Sought: the pressure at which Al2GaB3N6 (Amm2) has a lattice parameter c of 15.013 Å, within 0.003 Å. Calculated with PBE+D3(BJ) in VASP. Calculations can be run at 0, 1, 2, 3 and 4 GPa only.

A first run at 3 GPa yields 14.987 Å.
The value so far is too low. Since pressure usually shortens the lattice parameters, the next run uses 2 GPa, which gives 15.000 Å.
A linear estimate through the last two results gives about 1.0 GPa. Nearest available is 1 GPa: 15.014 Å.
This meets the target within the tolerance. The search ends after three runs.